We sought the biaxial strain in the (0001) plane at which the maximum zone-centre phonon frequency without LO shift of LiAlO2 (R-3m) reaches 727.3 cm⁻¹, within 1.0 cm⁻¹, using PBEsol calculations in VASP. Only the settings -1, -0.5, 0, +0.5 and +1 % are accessible in the present set of runs.

At +0.5 %, the initial calculation yields 707.9 cm⁻¹.

Being too low, the result alone does not indicate the way to go, so we tried +1 % next and obtained 701.6 cm⁻¹.

From a straight line through the two most recent points, the target lies at roughly -1.04 %. At -1 %, the closest setting available, we obtain 727.0 cm⁻¹.

Since this result is within the tolerance, no further runs were needed. In total, the search took three runs.